The question addressed here is at which thickness of a film with (110) faces the minimum direct gap of ZnO (zinc blende) reaches 1.16 eV, within 0.01 eV, and it is answered by PBE+D4 calculations in CP2K. The calculations start from crystal structures that had already been relaxed with PBE. Calculations are available only at 6.5, 8.2, 9.8 and 11.5 Å, so the answer can be given only in terms of these settings.

The first setting tried is 6.5 Å, which gives 1.38 eV. With the first run at one end of the range producing a value that was too high, only settings lying on one side were left to examine. Of these, 9.8 Å came next, and the result was 1.16 eV. No further calculation is required, as this result already lies within the tolerance.